### Setting the pressure so that NiCu (WC type) has the required lattice parameter a

Task: determine the pressure for which the lattice parameter a of NiCu (WC type) equals 2.488 Å to within 0.002 Å, using MACE-MPA-0 calculations in MACE. Restrict the search to 0, 2.5, 5 and 7.5 GPa, since these are the only settings at which runs can be carried out.

The first run, at 2.5 GPa, gives 2.499 Å. The current result is too high. Given that pressure usually shortens the lattice parameters, 7.5 GPa is the sensible next choice, and it yields 2.477 Å.

A linear estimate from the last two runs puts the target near 5.0 GPa. We take the closest setting, 5 GPa, and obtain 2.488 Å. That is close enough to the target, so we stop here.

Below is a summary of every run, listed in the order in which it was done.

```
pressure (GPa),a (Å)
2.5,2.499
7.5,2.477
5,2.488
```